## Search over biaxial strain in the (001) plane for a chosen effective electron mass of P3N5 (Imm2)

The aim was to find the biaxial strain in the (001) plane at which the effective electron mass of P3N5 (Imm2) reached 0.757 mₑ, within 0.010 mₑ. Calculations with revTPSS in VASP 6.6.1 were used. Structure relaxation had been done earlier with PBEsol. Runs were possible only at -2.4, -1.2, 0, +1.2 and +2.4 %.

At 0 %, the first run gave 0.803 mₑ. The value was above the target. With a single run the direction was unknown, so a second run followed at +1.2 %, giving 0.761 mₑ. As this lay within the tolerance, the search stopped here, having used two runs.